For Sr2PbO4 (Pbam), the strain along [100] under uniaxial stress is varied until the minimum direct gap comes to 1.636 eV within 0.005 eV, with each run calculated by PBEsol in VASP 6.6.1. Runs are possible only at the following settings: -1.5, -0.75, 0, +0.75 and +1.5 %.

A first run at 0 % comes out at 1.656 eV. Next comes +0.75 %, because the value is too high and one run alone does not tell which way to go. This gives 1.633 eV.

With this result inside the tolerance, no further runs are needed. An interpolation between the runs gives about +0.652 % for exactly 1.636 eV.